**Search among crystals that contain aluminium for a target effective electron mass**

Among 11 crystals that contain aluminium, one with an effective electron mass of 0.395 mₑ is sought. The tolerance is 0.009 mₑ. Calculations use SCAN in GPAW and cover one candidate per run. Before these calculations, all structures were relaxed with PBEsol. For each candidate, the band gap was calculated earlier. The table below collects these values.

| candidate | structure | band gap (eV) |
|---|---|---|
| Al2GaBN4 | P3m1 | 3.986 |
| AlGa3O6 | R3 | 3.993 |
| AlGaIn2P4 | Pm | 1.350 |
| Al2CuAgSe4 | I-4 | 1.407 |
| Ga3AlAs4 | I-42m | 1.101 |
| Al6SbAs3P2 | P31m | 1.964 |
| Al3GaO6 | R3 | 5.582 |
| Al2BAs2P | P3m1 | 0.903 |
| AlGaO3 | R3c | 4.600 |
| MgAl2C2 | P-3m1 | 2.053 |
| AlGa2InS6 | R3 | 1.372 |

Earlier results for crystals that contain aluminium show a trend. Those with a larger band gap mostly have a larger effective electron mass. This guides the choice of candidates.

The first candidate is Al2GaBN4. Its effective electron mass comes out as 0.325 mₑ. The result falls short. The search moves to a larger band gap. The candidate is Al3GaO6, at 5.582 eV. The result is 0.395 mₑ. This crystal is the one sought. The search ends after two runs.